# Selection by maximum zone-centre phonon frequency without LO shift among crystals that contain germanium

Among 14 crystals that contain germanium, one with a maximum zone-centre phonon frequency without LO shift of 489.60 cm⁻¹, within 20.00 cm⁻¹, is sought. Candidates are calculated one at a time with PBEsol in the unnamed code. Values of mean nearest-neighbour distance for the candidates, taken from earlier calculations:

```
candidate	mean nearest-neighbour distance (Å)
Th2SiGe (Pmc2_1)	2.881
WMoGe (R3m)	2.661
Si3Ge (P-4m2)	2.367
MnPd2Ge (Heusler)	2.650
GeSnSe4 (P-42_1m)	2.558
GaFe6Ge2 (P-62m)	2.430
NaZnGe (P4/nmm)	2.726
ZnAg2GeTe4 (I-4)	2.652
TiNb2GeC4 (P3m1)	2.033
NiPtGe (Pmmn)	2.367
ThGeS (I4/mmm)	2.842
TiNbSiGe (Cmm2)	2.558
Si5Ge3 (Amm2)	2.374
Zr2TiGeO8 (I-4)	1.868
```

The choice is guided by earlier results for crystals that contain germanium: where the mean nearest-neighbour distance is larger, the maximum zone-centre phonon frequency without LO shift is mostly lower.

The first candidate is Th2SiGe, with a maximum zone-centre phonon frequency without LO shift of 270.95 cm⁻¹.

Too low, hence a smaller mean nearest-neighbour distance. GeSnSe4, at 2.558 Å, gives 209.27 cm⁻¹.

The result for GeSnSe4 goes the wrong way, showing that mean nearest-neighbour distance is not all that counts. The search continues. To bring the value up, TiNb2GeC4 with a smaller mean nearest-neighbour distance (2.033 Å) is calculated next: 637.51 cm⁻¹.

Too high, hence a larger mean nearest-neighbour distance. Si3Ge, at 2.367 Å, gives 484.76 cm⁻¹.

The value falls inside the tolerance, so the search stops with this crystal.